Task: among 10 crystals that contain lead, find one with a band gap of 0.4 eV, within 0.1 eV. Each candidate is calculated separately with PBEsol+D3(BJ) in GPAW. Before these calculations, the structures had been relaxed with another method, PBE+D3(BJ).

Below, the known mean atomic mass of each candidate is listed:

```
candidate         mean atomic mass (u)
GePbCS (P3m1)                    80.98
PbI2 (CdI2 type)                153.67
SnPbI4 (P2/m)                   138.92
Sn3PbI8 (P-3m1)                 131.54
SnPbP2 (R3m)                     96.96
CdPb3O4 (P4mm)                   99.75
SnPbSb2 (R3m)                   142.36
SnPb3I8 (P-3m1)                 146.29
PbI2 (P6_3mc)                   153.67
SnPbSbP (R3m)                   119.66
```

For crystals that contain lead, the mean atomic mass and the band gap mostly rise together in earlier results, with a higher mean atomic mass going with a larger band gap. The choice below follows this. As a first candidate, GePbCS gives 0.0 eV. Since the result is too low, we pick a crystal with a higher mean atomic mass, namely SnPbP2 (96.96 u), and get 0.4 eV. This crystal matches the target of 0.4 eV within the tolerance, so it is the one we were looking for.